Task: among 8 crystals with the cubic perovskite structure that contain fluorine, find one with a shear modulus of 26.9 GPa to within 1.0 GPa. Candidates are calculated one after another with SevenNet-l3i5 in SevenNet 0.13.0. The table below gives the volume per atom of each candidate, taken from earlier calculations.

```
candidate	volume per atom (Å³)
KPbF3	22.71
CsHgF3	20.32
CsCaF3	19.23
NaMgF3	12.35
KMgF3	13.31
LiMgF3	11.94
RbNiF3	14.14
KSnF3	20.87
```

Earlier results for crystals with the cubic perovskite structure that contain fluorine show that those with a larger volume per atom mostly have a lower shear modulus, which helps pick the next candidate.

The first run is CsHgF3, giving 15.6 GPa.

Too low, so we chose RbNiF3, with a smaller volume per atom of 14.14 Å³. It gives 42.1 GPa.

Since the value exceeds the target, the next candidate is CsCaF3, whose volume per atom is larger at 19.23 Å³. Its result is 27.0 GPa.

This one fits 26.9 GPa within the tolerance, so the search ends here after three runs.